Aim of these runs: find the biaxial strain in the (001) plane at which the band gap of CaCO3 (Pnma) comes to 5.503 eV within 0.004 eV. Method: SCAN, program: VASP. I did not relax the structures with the method used for these numbers. They were relaxed with r2SCAN first. Runs are possible at 0, +0.8, +1.6 and +2.4 % only, so I have to work with those points.

First run at +0.8 %: 5.472 eV. That is too low, and one run does not tell me which way to move, so I try +2.4 % next. It gives 5.523 eV. The linear estimate from the last two runs is about +1.77 %. Nearest setting available: +1.6 %. Result: 5.502 eV. Close enough to 5.503 eV. I stop the search after three runs.